Screening gallium-doped crystals by substitution energy

Here we search 10 gallium-doped crystals for a substitution energy of 0.235 eV, to within 0.030 eV. Each candidate is calculated in turn with SevenNet-0, using SevenNet. Earlier calculations already give the change in volume per atom of each candidate:

| candidate | crystal structure | defect | change in volume (%) |
|---|---|---|---|
| V6FeNi | Pm-3 | Ga-doped, cell of 32 atoms | 1.6 |
| Al3Pt2 | P-3m1 | Ga-doped, −0.8% biaxial strain in the (0001) plane, cell of 45 atoms | 0.2 |
| TiAl | P4/mmm | Ga-doped, cell of 32 atoms | −0.2 |
| Al10WMo | P312 | Ga-doped, cell of 36 atoms | 0.0 |
| Ge3N4 | I-43d | Ga-doped, cell of 28 atoms | 1.0 |
| Si5GeC4 | Cm | Ga-doped, cell of 30 atoms | 0.8 |
| NiPtSiGe | Pm | Ga-doped, cell of 32 atoms | 0.7 |
| Zn3CdHg4Te8 | R3m | Ga-doped, cell of 48 atoms | −0.6 |
| SiGe | zinc blende | Ga-doped, cell of 32 atoms | 0.4 |
| Al4CuPt | R-3m | Ga-doped, cell of 24 atoms | 0.2 |

In earlier results for gallium-doped crystals, a higher substitution energy mostly came with a larger change in volume per atom, so the change in volume per atom serves as a guide.

The first candidate is Ga-doped Al3Pt2, with a substitution energy of 0.546 eV. Above target. Next is Ga-doped TiAl, chosen for its smaller change in volume per atom (−0.2 %), and it gives −0.142 eV. By a straight line through the two latest points, the target corresponds to a change in volume per atom of about 0.0 %. We pick Ga-doped Al10WMo, at 0.0 %, and get 0.219 eV. That is a match, which ends the search after three runs.